Which of these 12 crystals that contain silicon reaches an effective hole mass of 1.32 mₑ, within 0.07 mₑ? We find out by running MS2 in VASP 6.6.1 on one candidate after another. The geometries come from an earlier relaxation with PBEsol.

Here is the band gap for each candidate, taken from earlier calculations.

<table>
<tr><th>candidate</th><th>structure</th><th>band gap (eV)</th></tr>
<tr><td>SiGe2SnO8</td><td>Immm</td><td>2.30</td></tr>
<tr><td>MgAg2SiS4</td><td>I-4</td><td>2.18</td></tr>
<tr><td>Si4PbC5</td><td>I-4</td><td>2.21</td></tr>
<tr><td>TiSiSn2O8</td><td>P3m1</td><td>3.41</td></tr>
<tr><td>MgAg2SiTe4</td><td>I-4</td><td>1.25</td></tr>
<tr><td>Si3GeO8</td><td>C2/m</td><td>4.47</td></tr>
<tr><td>HfSi2SnO8</td><td>I-4m2</td><td>3.34</td></tr>
<tr><td>Si3CO8</td><td>C2</td><td>6.38</td></tr>
<tr><td>Si4GeC5</td><td>I-4</td><td>1.76</td></tr>
<tr><td>HfSiC2</td><td>P6_3mc</td><td>1.19</td></tr>
<tr><td>TiSiC2</td><td>R3m</td><td>1.42</td></tr>
<tr><td>Si4SnC5</td><td>I-4</td><td>1.90</td></tr>
</table>

The choice is guided by earlier results for crystals that contain silicon, in which those with a larger band gap mostly have a larger effective hole mass.

The first candidate, Si4SnC5, comes out at 0.49 mₑ.

Since the result is below the target, we pick TiSiSn2O8, with a larger band gap of 3.41 eV. Result: 3.17 mₑ.

By a linear estimate, the target should sit at a band gap near 2.37 eV. So we try SiGe2SnO8, whose band gap of 2.30 eV is closest, and obtain 1.36 mₑ.

That matches 1.32 mₑ within the tolerance, so this crystal is our answer.